**Finding the thickness of a film with (110) faces for a target ionisation energy in AlSb (zinc blende)**

We look for the thickness of a film with (110) faces at which AlSb (zinc blende) has an ionisation energy of 4.894 eV. A deviation of up to 0.010 eV is accepted. The calculations use PBEsol in VASP 6.6.1. The available settings are limited to 4.4, 8.7, 13.1 and 17.4 Å.

We begin with a run at 13.1 Å. This gives 4.854 eV. The first value lies below the target. One run cannot tell which way to move. A second run at 4.4 Å gives 5.161 eV.

The target lies between the results at 4.4 Å and 13.1 Å. The next run is therefore at 8.7 Å, which lies between them. It gives 4.889 eV. This is within the tolerance of the target. The search stops here.